## A search among crystals of space group P3m1 for a given bulk modulus

A search was undertaken among 9 crystals of space group P3m1 for a bulk modulus of 51.7 GPa, within 5.0 GPa. Candidates are treated individually, with MACE-MPA-0 in MACE.

The mean nearest-neighbour distance of each candidate is known from earlier calculations and is listed below.

| candidate | mean nearest-neighbour distance (Å) |
|---|---|
| Al3In3AsP5 | 2.46 |
| SrMgCuBi2 | 2.94 |
| Ni7Si2Ge2 | 2.34 |
| TaW2Mo3C6 | 2.19 |
| Al2CoNi | 2.45 |
| Pb6Te2Se3S | 3.14 |
| MgZnCd2Se2S2 | 2.49 |
| FeMoBiP | 2.46 |
| LaNdO3 | 2.42 |

Earlier results for crystals of space group P3m1 show that those with a larger mean nearest-neighbour distance mostly have a lower bulk modulus, and this guides the choice of candidates.

The search started from Al3In3AsP5, for which the calculated bulk modulus is 76.1 GPa. The last result is too high, so a crystal with a larger mean nearest-neighbour distance was taken next: MgZnCd2Se2S2, with a mean nearest-neighbour distance of 2.49 Å. It gave 48.8 GPa. As this agrees with the target of 51.7 GPa, the crystal in question is the one sought, found after two runs.